Calculations with MACE-MPA-0 in MACE 0.3.16 are used to determine the biaxial strain in the (11-20) plane at which Hf2Al3Au (R-3m) has a mean nearest-neighbour distance of 2.7631 Å, to within 0.0060 Å. It should be kept in mind that the calculations were restricted to -1.2, 0, +1.2 and +2.4 %.

A first calculation at 0 % gives a value of 2.7788 Å.

The current value is too high, and the physics offers a clear guide here: stretching a crystal usually moves its atoms apart. Following this, the search turns to −1.2 %, where the value is 2.7505 Å. No available setting meets the target of 2.7631 Å within the tolerance. The results for the neighbouring settings −1.2 % and 0 % bracket it, but both miss. Of the two, −1.2 % comes closest, giving 2.7505 Å, and linear interpolation places the target at roughly −0.7 %.